Question: which of 12 crystals of space group Im-3m has a Debye temperature of 493 K, within 10 K? The Debye temperature is calculated for one candidate at a time, with PET-OMat-S in UPET 0.3.1.

Known mean atomic masses of the candidates:

```
candidate    mean atomic mass (u)
Al12CuPt3                      61
AgS3                           51
HfV3Co4                        71
Li4Pt                          45
Al3GaCo4                       48
TiAl3Ni4                       45
La4Al3FeO12                    44
MnGa4Ir3                      114
Ti4Co3Ni                       53
Al4CoNi3                       43
Mg7Pd3                         49
NiAu4                         169
```

Among crystals of space group Im-3m, a higher mean atomic mass mostly goes with a lower Debye temperature, according to earlier results. The choice follows this.

The first calculation, for TiAl3Ni4, gives 460 K.

The result lies below the target. The next candidate therefore has a lower mean atomic mass: Al4CoNi3, at 43 u, which gives 493 K.

Match found. The search ends with this crystal.